We want the thickness of a film with (001) faces at which Na2SO4 (Fddd) has a minimum direct gap of 6.663 eV, to within 0.008 eV. To find it we run HSE06@PBE in GPAW 26.7.0 at several settings. Before these calculations, all structures had been relaxed with PBEsol. The setup allows runs at 6.2, 9.3, 12.3 and 15.4 Å and at nothing in between.

At 12.3 Å the result is 6.647 eV. That is too low, and a single run does not tell us which way to go, so we make a second run at 9.3 Å. It gives 6.570 eV.

Since the last step took us further off, the next setting is 15.4 Å, on the opposite side. It yields 6.668 eV. That meets the target of 6.663 eV within the tolerance, so no further runs are needed.

All runs from the steps above are gathered here in order of execution.

| thickness (Å) | minimum direct gap (eV) |
|---|---|
| 12.3 | 6.647 |
| 9.3 | 6.570 |
| 15.4 | 6.668 |